We want the biaxial strain in the (0001) plane at which MoP (WC type) has a volume per atom of 14.11 Å³, give or take 0.04 Å³. The runs below use WC in Quantum ESPRESSO 7.5. For this one, runs can be done at -3, -2, -1 and 0 % and nowhere in between.

A first calculation at 0 % comes out at 14.23 Å³. The value so far is too high. Since stretching a crystal usually gives it more volume, the next setting to try is −1 %, and that gives 14.03 Å³. No setting hits the target. The neighbouring settings −1 % and 0 % give results on either side of 14.11 Å³, but neither is within the tolerance. The closer one is −1 %, with 14.03 Å³. A straight line between the two results reaches 14.11 Å³ at about −0.6 %.